This example searches among 11 crystals that contain phosphorus. The goal is a minimum direct gap of 7.2 eV, within 0.2 eV. Each run calculates one candidate with AM05 in Quantum ESPRESSO. The structures used here come from an earlier relaxation with PBEsol.

Each candidate comes with a known mean atomic mass, shown in the table.

```
candidate  structure  mean atomic mass (u)
GaP             R-3m                  50.3
AlInP2           R3m                  50.9
Bi4PBrO4        C2/m                 101.1
BPO4          P3_121                  17.6
BPO4             I-4                  17.6
Al2GaInP4       Pmm2                  45.3
Al4AsP3        P-4m2                  34.5
Mg3P2          P-3m1                  27.0
Ga5As2P3         R3m                  59.1
AlPO4            I-4                  20.3
GaP         wurtzite                  50.3
```

Among crystals that contain phosphorus, a higher mean atomic mass mostly goes with a smaller minimum direct gap. This is known from earlier results, and it guides our choice. We start with AlInP2. The result is 1.6 eV. We are too low. A crystal with a lower mean atomic mass should help. BPO4 (P3_121) has 17.6 u and gives 7.3 eV. This crystal meets the target of 7.2 eV. We stop after two runs.